It is to be determined at which strain along [010] under uniaxial stress the uniaxial stress of Al5GaInAs7 (Cm) reaches 0.9 GPa, within 0.2 GPa. This is answered by calculations with PET-OMat-S in UPET. Calculations can be performed only at -2, -1, +1 and +2 %.

Starting at -2 %, the first result is -2.0 GPa. Because more stretching needs more tensile stress and the current value is too low, +1 % is chosen for the next run. It yields 0.9 GPa. The search therefore ends, the target of 0.9 GPa having been reached within the tolerance after two runs.